# Screening of crystals of space group I4mm that contain germanium for a target maximum zone-centre phonon frequency without LO shift

Among 8 crystals of space group I4mm that contain germanium, one with a maximum zone-centre phonon frequency without LO shift of 224 cm⁻¹, within 6 cm⁻¹, was sought. The maximum zone-centre phonon frequency without LO shift was calculated for one candidate at a time with the unnamed code at the r2SCAN level. From earlier calculations, the following values of mean nearest-neighbour distance are available for the candidates.

| candidate | mean nearest-neighbour distance (Å) |
|---|---|
| SrAuGe3 | 2.7422 |
| SrAgGe3 | 2.7717 |
| Ti3NbGe2 | 2.6406 |
| SrCuGe3 | 2.6366 |
| Ti3TaGe2 | 2.6295 |
| HfTi3Ge2 | 2.6866 |
| WSiGe | 2.6195 |
| GePb3O4 | 2.1500 |

Among crystals of space group I4mm that contain germanium, a larger mean nearest-neighbour distance has mostly been found together with a lower maximum zone-centre phonon frequency without LO shift in earlier results. The choice of the next candidate is guided by this.

For SrAgGe3, calculated first, the result was 207 cm⁻¹. The value falls short of the target. Accordingly, SrAuGe3, whose mean nearest-neighbour distance is smaller at 2.7422 Å, was calculated next and yielded 220 cm⁻¹. This crystal meets the tolerance and is recorded as the result of the search, which required two runs.